Progress report: searching crystals that contain palladium for a given mean nearest-neighbour distance

The question is which of 13 crystals that contain palladium has a mean nearest-neighbour distance of 2.0168 Å, within 0.0100 Å. I answer it by calculating the candidates one after another with WC in GPAW 26.7.0. The candidates are listed below with their known values of mean atomic mass.

| candidate | structure | mean atomic mass (u) |
|---|---|---|
| BaLiPdH3 | P6_3/mmc | 42.29 |
| MgPd | R-3m | 65.36 |
| MnGaPd2 | Heusler | 84.38 |
| HfPd2 | I4/mmm | 130.44 |
| Pd2Si | P-62m | 80.31 |
| Ni3Pd | Cu3Au type | 70.62 |
| Au3Pd | P-6m2 | 174.33 |
| PdTe | rock salt | 117.01 |
| Zn3Pd | P-6m2 | 75.64 |
| PdSnBr6 | R-3 | 88.07 |
| MgPd | CsCl type | 65.36 |
| Mg2ZnPd | Heusler | 55.10 |
| Ag3Pd | P-6m2 | 107.51 |

To choose the next candidate, I relied on earlier results for crystals that contain palladium: in these, a higher mean atomic mass mostly comes with a larger mean nearest-neighbour distance. First I calculated Ag3Pd, and the mean nearest-neighbour distance is 2.8187 Å. The value is above the target. I therefore chose BaLiPdH3, with its lower mean atomic mass of 42.29 u, and got 2.0120 Å. I therefore ended the search here, since this is the crystal I set out to find.